Biaxial strain in the (001) plane as a handle on the density of Ag2AuPd (Pmm2)

Using PBEsol in VASP, we vary the biaxial strain in the (001) plane for Ag2AuPd (Pmm2) until its density comes to 13.74 g/cm³, within 0.02 g/cm³. The set of possible settings is limited to -3, -2, -1 and 0 %.

We start at 0 % and obtain 13.38 g/cm³. Our value is too low. It is known that stretching a crystal usually lowers its density. Following that, we try −2 % and obtain 13.63 g/cm³. A straight line through the two latest results hits the target at about −2.9 %. The closest setting is −3 %, with a result of 13.74 g/cm³. That is close enough to the target of 13.74 g/cm³, and the search stops.